## Searching films with (100) faces that contain tin for a target work function

This search goes through 10 films with (100) faces that contain tin one at a time, calculating the work function with PBEsol in VASP, until one reaches 4.304 eV within 0.020 eV. Earlier calculations give the mean nearest-neighbour distance of each candidate:

| candidate | crystal structure | film | mean nearest-neighbour distance (Å) |
|---|---|---|---|
| Pt6Si3GeSn2(100) | – | 7 Å, Sn at the surface | 2.466 |
| LaSn2(100) | Cmmm | 4.5 Å | 3.085 |
| LaCu2Sn2(100) | P4/nmm | 4.5 Å | 2.678 |
| Ag3Sn(100) | Pmmn | 9.6 Å | 2.903 |
| CuAu3Sn4(100) | C2/m | 5.4 Å | 2.654 |
| InAu2Sn(100) | Pmn2_1 | 8.1 Å | 2.788 |
| In3Sn2(100) | – | 8 Å, Sn at the surface | 3.065 |
| Cu2AgSn2(100) | C2/m | 7.7 Å | 2.702 |
| Ni2AgSn(100) | – | 7 Å, Ni at the surface | 2.598 |
| Al16In3Sn2(100) | – | 14 Å, Sn at the surface | 2.815 |

Earlier results for films with (100) faces that contain tin suggest that the work function is mostly smaller where the mean nearest-neighbour distance is larger, and the search uses this as a guide.

Starting with Pt6Si3GeSn2(100), we obtain 4.407 eV.

The result is above the target, so we moved to CuAu3Sn4(100), whose mean nearest-neighbour distance is larger at 2.654 Å. It gives 4.569 eV.

The result for CuAu3Sn4(100) moved away from the target, against the rule of thumb, so the mean nearest-neighbour distance is not all that counts. The search continues. To lower the result, InAu2Sn(100) is chosen, whose mean nearest-neighbour distance is larger (2.788 Å). Its value is 4.300 eV.

This is the crystal sought, so the search ends here.